## Crystals of space group R3m that contain selenium: search by minimum direct gap

Which of the 13 crystals of space group R3m that contain selenium has a minimum direct gap of 0.65 eV, to within 0.09 eV? Calculations with HSE06 in VASP answer this, taking one candidate at a time. For each candidate, the formation energy is available from earlier calculations. The values are these:

```
candidate,formation energy (eV/atom)
ZnAlPSe,-0.782
AgSbSeS,-0.174
Zn2Hg2SeS3,-0.537
GaHgSbSe,-0.325
MgZn3Se2S2,-1.046
MgCdSe2,-1.082
AlCdAsSe,-0.678
AlCdSbSe,-0.549
Zn4CdTeSe4,-0.753
Zn3Hg2Se4S,-0.617
ZnAlSeN,-0.664
Mg2Zn3TeSe4,-0.972
InAgSeS,-0.438
```

Rule from earlier results, limited to crystals of space group R3m that contain selenium: a higher formation energy mostly goes with a smaller minimum direct gap. This rule guides the choice.

Run 1: MgCdSe2, 2.28 eV.

Since the value lies above the target, Zn3Hg2Se4S is chosen for its higher formation energy of -0.617 eV/atom. It yields 0.93 eV.

From a straight line through the two latest results, the formation energy sought is about -0.521 eV/atom, so Zn2Hg2SeS3, whose formation energy of -0.537 eV/atom is nearest among those remaining, is calculated next. It gives 1.19 eV.

The result for Zn2Hg2SeS3 does not follow the rule of thumb and moves away from the target. The formation energy alone does not govern the outcome. The search continues. Since the value lies above the target, InAgSeS is chosen for its higher formation energy of -0.438 eV/atom. It yields 0.67 eV.

This is the crystal sought. The search is complete after four runs.